Among 12 crystals of two elements, one with a band gap of 2.14 eV, within 0.20 eV, is to be found. Candidates are calculated one at a time with LDA in GPAW. Relaxation of the structures was done earlier, with HSE06, a different method. For guidance, the already known mean atomic mass of every candidate is tabulated below.

```json
[
  {"candidate": "SiC (P6_3mc)", "mean atomic mass (u)": 20},
  {"candidate": "TiO2 (rutile)", "mean atomic mass (u)": 27},
  {"candidate": "SiO2 (P4_12_12)", "mean atomic mass (u)": 20},
  {"candidate": "SiO2 (rutile)", "mean atomic mass (u)": 20},
  {"candidate": "SiO2 (fluorite)", "mean atomic mass (u)": 20},
  {"candidate": "CaC2 (P4_2/mnm)", "mean atomic mass (u)": 21},
  {"candidate": "WO3 (P6/mmm)", "mean atomic mass (u)": 58},
  {"candidate": "CdS (zinc blende)", "mean atomic mass (u)": 72},
  {"candidate": "ZrO2 (rutile)", "mean atomic mass (u)": 41},
  {"candidate": "ZnTe (P6_422)", "mean atomic mass (u)": 96},
  {"candidate": "TeO2 (P4_12_12)", "mean atomic mass (u)": 53},
  {"candidate": "GaP (wurtzite)", "mean atomic mass (u)": 50}
]
```

Among crystals of two elements, a higher mean atomic mass has mostly gone with a smaller band gap in earlier results. The choice is guided by this.

A first calculation, for TiO2, gives 1.86 eV. The value lies below the target. A lower mean atomic mass is therefore sought, and CaC2, at 21 u, gives 1.80 eV. Contrary to the rule of thumb, the value for CaC2 lies further from the target. Evidently more than the mean atomic mass matters. The search proceeds. Since the last value falls short of the target, a candidate with a lower mean atomic mass is chosen. SiC (20 u) gives 2.18 eV. This crystal is the one sought, and the search ends.